For MgSiO3 (R-3), the c-axis thermal expansion coefficient at 300 K depends on the pressure. Runs with PBEsol in VASP find the pressure that gives 6.62 ×10⁻⁶/K, within 0.10 ×10⁻⁶/K. Runs are possible only at 0, 3, 6 and 9 GPa.

Start at 0 GPa. The run gives 8.45 ×10⁻⁶/K. The first run used a setting at one end of the range. Its value was too high. Only settings on one side remain. The next run uses 3 GPa. It gives 7.58 ×10⁻⁶/K.

Drawing a straight line through the last two results points to about 6.3 GPa. The next run is at 6 GPa, the nearest possible. It gives 6.89 ×10⁻⁶/K. The last step went the right way, but not far enough. The next run is at 9 GPa. It gives 6.33 ×10⁻⁶/K. Settings 6 GPa and 9 GPa are neighbours. Their results bracket 6.62 ×10⁻⁶/K, but neither lies within the tolerance. No setting in between is available. Best result: 6 GPa, with 6.89 ×10⁻⁶/K. Estimate from a straight line: about 7.4 GPa.